For TaMoS4 (P-6m2), the question is which biaxial strain in the (0001) plane brings the density to 6.207 g/cm³, within 0.010 g/cm³. This is answered by calculations with PBE+D3(BJ) in the unnamed code. Runs are limited to -1, -0.5, 0, +0.5 and +1 %, and no intermediate settings are available.

Starting at -1 %, we obtain 6.318 g/cm³. Physically, stretching a crystal usually lowers its density. As the value so far is too high, the next run was made with -0.5 %, which yields 6.263 g/cm³. The last two results define a straight line that meets the target at about +0.01 %. At 0 %, the nearest setting available, the value is 6.208 g/cm³. The deviation from the target is now within the tolerance. In all, three runs were made.

The following table collects all of these runs in the sequence in which they were performed.

| strain (%) | density (g/cm³) |
|---|---|
| -1 | 6.318 |
| -0.5 | 6.263 |
| 0 | 6.208 |